Finding the right elastic constant C11 among crystals of space group P3m1

Using SevenNet with SevenNet-l3i5, we calculate the elastic constant C11 of 14 crystals of space group P3m1 one at a time until one comes within 10 GPa of 317 GPa. From earlier calculations, we have the following values of volume per atom for the candidates.

```
candidate,volume per atom (Å³)
Si8Ge3Sn,22.281
Ge3Pb,28.499
TiNbAl2Co8,12.125
AlGa2P3,20.790
AlInBiP,30.160
Al2InAsP2,23.370
TaSi7Ge4C4,15.118
CoIrRu,13.374
VSi2C3,10.801
Si2Sn3C3,16.797
In3Sb2As,34.276
NiCu2AuSn4,19.743
Si5Ge7,22.339
Mn4Hg2TeSe5,28.504
```

The choice is guided by earlier results for crystals of space group P3m1: those whose volume per atom is larger mostly have an elastic constant C11 that is lower.

1. Starting with Al2InAsP2, the calculation gives 111 GPa.
2. Too low, so a smaller volume per atom is called for. The next choice is VSi2C3, at 10.801 Å³, and it yields 315 GPa.

That makes it the crystal the search was after, and it ends after two runs.